**Finding a crystal with a chosen minimum direct gap among crystals of three elements**

The task is to find, among 13 crystals of three elements, one whose minimum direct gap is 1.784 eV to within 0.200 eV. Each candidate is calculated in turn with r2SCANh in the unnamed code. Before these calculations, the structures had been relaxed with PBEsol, which is not the method used for the values here.

The table below lists the mean atomic mass of each candidate, which is already known.

```
candidate  structure  mean atomic mass (u)
MgCd3O4         P3m1                 53.19
YScO3           R-3c                 36.37
In3As2P         P3m1                 87.55
HfTiO4        P2_1/c                 48.39
LuGaO3            R3                 58.54
GaInO3          C2/m                 46.51
Ga3As2P         P3m1                 65.00
Mg3ZnO4       P4/mmm                 25.29
InCuO2          R-3m                 52.59
ScGaO3          R-3c                 32.54
ScInO3          R-3c                 41.55
GaInO3            R3                 46.51
Ta3VO10           Pm                 53.84
```

Among crystals of three elements, a higher mean atomic mass has mostly gone with a smaller minimum direct gap in earlier results. This tells us where to look first.

We start with In3As2P. Its minimum direct gap is 0.837 eV. Since we are below the target, we move to a lower mean atomic mass. The candidate is Ga3As2P (65.00 u), and it gives 1.858 eV. So this crystal fits the target within the tolerance, and we stop here.